Sifting through crystals that contain iron for a given net spin moment per atom

Calculations with WC in GPAW 26.7.0 are made one candidate at a time, to find which of 8 crystals that contain iron has a net spin moment per atom of 0.4 μB, within 0.1 μB. Before these calculations, the crystal structures had been relaxed with PBE.

Previous calculations supply the density of states near the Fermi level for all of the candidates, collected here.

| candidate | structure | DOS within 0.2 eV of the Fermi level (states/eV per atom) |
|---|---|---|
| FeCo9 | P-6m2 | 1.0 |
| FeNi | CsCl type | 1.6 |
| TaFePb2O6 | P4/mmm | 0.3 |
| Fe2P | P4/nmm | 1.0 |
| Fe3Ni | Cu3Au type | 1.3 |
| La2AlFeO6 | P4/mmm | 0.3 |
| LaFe3Si2 | P6/mmm | 1.1 |
| Fe2PdPt | P4/mmm | 0.7 |

Previous results offer a hint for crystals that contain iron: where the density of states near the Fermi level is higher, the net spin moment per atom is mostly larger too. The first candidate is FeCo9, and its net spin moment per atom comes out as 1.6 μB. Above the target, then. Next in line is TaFePb2O6, chosen for its lower density of states near the Fermi level of 0.3 states/eV per atom, and it gives 0.4 μB. This is the crystal the search was looking for, found after two runs.